Screening crystals of space group Pm by minimum optical phonon frequency

Using PET-OMat-S in UPET, we calculate the minimum optical phonon frequency of 13 crystals of space group Pm one at a time until one lies within 4.00 cm⁻¹ of 41.39 cm⁻¹. Earlier calculations give the bulk modulus for every candidate. These values are collected in the following table.

\begin{tabular}{lr}
\hline
candidate & bulk modulus (GPa) \\
\hline
In3BAs4 & 55.37 \\
Fe2CoPtB4 & 263.14 \\
Ti4CoPt3Si8 & 134.64 \\
Ti3MoSi3Ge & 147.73 \\
HfSn2N4 & 90.70 \\
Ni4PtGe3 & 139.30 \\
FePt3B4 & 241.72 \\
Ni2PdIrSi2Ge2 & 151.38 \\
Si3Ge3Sn2 & 57.69 \\
Y3Sc4AlN8 & 162.68 \\
Cu3Au3Sn2 & 90.03 \\
Ru4Si3Ge & 207.10 \\
Co2PtIrSi4 & 187.11 \\
\hline
\end{tabular}

Earlier results for crystals of space group Pm show that those with a higher bulk modulus mostly have a higher minimum optical phonon frequency. This guides the choice of the next candidate.

The search begins with Ti3MoSi3Ge, which gives 126.10 cm⁻¹.

We need a lower value and therefore a lower bulk modulus. The next candidate, In3BAs4 (55.37 GPa), yields 29.88 cm⁻¹.

A straight line through the last two results puts the target at a bulk modulus of about 66.42 GPa. Of those left, Si3Ge3Sn2 comes nearest (57.69 GPa), and it gives 31.70 cm⁻¹.

The result falls short of the target. We pick a crystal with a higher bulk modulus, HfSn2N4 at 90.70 GPa, and obtain 57.68 cm⁻¹.

Drawing a straight line through the last two results gives a bulk modulus of about 70.00 GPa for the target. Next, then, is Cu3Au3Sn2 (90.03 GPa), with 39.99 cm⁻¹.

With this result the target of 41.39 cm⁻¹ is met, and the search among the crystals is complete.